The question is which of 10 crystals that contain potassium comes within 20.00 cm⁻¹ of a maximum zone-centre phonon frequency without LO shift of 311.47 cm⁻¹. Calculations with MACE-MPA-0 in MACE check one candidate at a time. Each candidate already has a calculated bulk modulus. The values are these:

\begin{tabular}{lrr}
\hline
candidate & structure & bulk modulus (GPa) \\
\hline
KBaNbPbO6 & F-43m & 126.3 \\
K2TaAsO6 & Fm-3m & 160.9 \\
KLaSn2O6 & P4/mmm & 147.5 \\
KNbO3 & cubic perovskite & 159.1 \\
Cs2K3NaTeO2 & P-4m2 & 17.3 \\
Rb3K3Ag2O2 & Pmmm & 13.2 \\
KLaRu2S6 & P4/mmm & 84.1 \\
Rb3K3Bi2 & P-6m2 & 10.1 \\
KLaZr2O6 & P4/mmm & 164.0 \\
K2PdF4 & I4/mmm & 40.0 \\
\hline
\end{tabular}

In crystals that contain potassium, a higher bulk modulus usually comes with a higher maximum zone-centre phonon frequency without LO shift, according to earlier results. The search relies on this.

The first calculation treats K2TaAsO6 and yields 786.11 cm⁻¹. The result exceeds the target. We move to a lower bulk modulus and pick Cs2K3NaTeO2 (17.3 GPa), which gives 434.45 cm⁻¹. The value is too high. Next comes Rb3K3Bi2, with a lower bulk modulus of 10.1 GPa, and it gives 109.90 cm⁻¹. Since the value is too low, we choose Rb3K3Ag2O2, whose bulk modulus is higher at 13.2 GPa. Its result is 226.31 cm⁻¹. No candidate is left to try in the range that matters. The rule guiding the search, together with the results so far, puts the bulk modulus of the wanted crystal between 13.2 GPa and 17.3 GPa. The closest value so far is 226.31 cm⁻¹, for Rb3K3Ag2O2. The search ends here.